At what strain along [110] under uniaxial stress does the density of ZrC (rock salt) reach 6.795 g/cm³, within 0.009 g/cm³? This is determined by calculations with PBEsol in the unnamed plane-wave code. The runs are restricted to the settings -1.5, 0, +1.5 and +3 %. Intermediate values cannot be computed.

Starting at 0 %, the result is 6.738 g/cm³. It is known that stretching a crystal usually lowers its density. With the current value too low, this points to -1.5 % as the next setting, which gives 6.795 g/cm³. Since this is within the tolerance, the search is closed, having taken two runs in total.